The aim was to find the biaxial strain in the (001) plane at which the strain normal to the plane of WO3 (P4/nmm) reached 1.1 %, within 0.2 %. This was answered with WC calculations in SIESTA 5.4.2. Only the settings -1.6, -0.8, +0.8 and +1.6 % were available for the runs.

At +1.6 %, the first run gave -1.1 %.

The value so far was too low. Since a crystal that is stretched in a plane usually gets thinner across it, the next run used +0.8 %, which gave -0.7 %.

The right way, but not far enough: a run at -0.8 %, further along, gave 0.8 %.

This moved toward the target without reaching it, so the search went further, to -1.6 %, which gave 1.6 %.

The search stopped here with no setting inside the tolerance. The target, 1.1 %, lay between the results of the adjacent settings -1.6 % and -0.8 %, and neither was within the tolerance. Of the two, -0.8 % was closer, with 0.8 %. A straight line between the results met the target at about -1.10 %.